**Search over the pressure for a target band gap of Li2TaNbO6 (P4/m)**

We searched for the pressure that brought the band gap of Li2TaNbO6 (P4/m) to 2.00 eV, within 0.01 eV, using PBE calculations performed with SIESTA. The grid of settings comprised 0, 2, 4, 6 and 8 GPa only.

The search began at 4 GPa, where the value was 1.95 eV. The result fell short of the target. With only one point available, the direction of change was unknown, and a further run at 0 GPa gave 1.91 eV. According to a linear estimate based on the last two runs, the target lay at about 9.0 GPa. The next run was therefore made at 8 GPa, giving 1.99 eV. This was within the tolerance, and the search ended.